Find, among 11 crystals that contain gallium, one with a transverse speed of sound of 1.728 km/s within 0.070 km/s. Each candidate is calculated in turn with r2SCAN in GPAW.

Start from volume per atom, known for each candidate from earlier calculations.

```
candidate       structure  volume per atom (Å³)
Ga5BAs6              P3m1                  21.4
GaIn3H12             R-3m                  15.6
Al3GaRu2               C2                  13.8
Al3Ga3As5P           P3m1                  22.5
NaGaS2              I-42d                  22.9
Ga2TeS2            I4_1md                  26.1
Ga3InAsP3            P3m1                  22.4
Ga2SbAs             P-4m2                  25.7
GaAgTe2             P-4m2                  30.5
Al2GaCd3As3Se3         Cm                  25.4
GaP                  Pa-3                  18.9
```

For crystals that contain gallium, earlier results show that those with a larger volume per atom mostly have a lower transverse speed of sound, so the choice follows volume per atom.

Calculating NaGaS2 first yields a transverse speed of sound of 2.082 km/s. Too high, so the next pick has a larger volume per atom: Al2GaCd3As3Se3, 25.4 Å³, giving 2.380 km/s. The value for Al2GaCd3As3Se3 is further off than before, against the rule of thumb. Volume per atom is not all that matters, and the search continues. To bring the value down, we choose a larger volume per atom. Ga2TeS2 has 26.1 Å³ and gives 2.303 km/s. To bring the value down, we choose a larger volume per atom. GaAgTe2 has 30.5 Å³ and gives 1.707 km/s. This is the one looked for. It agrees with 1.728 km/s within the tolerance.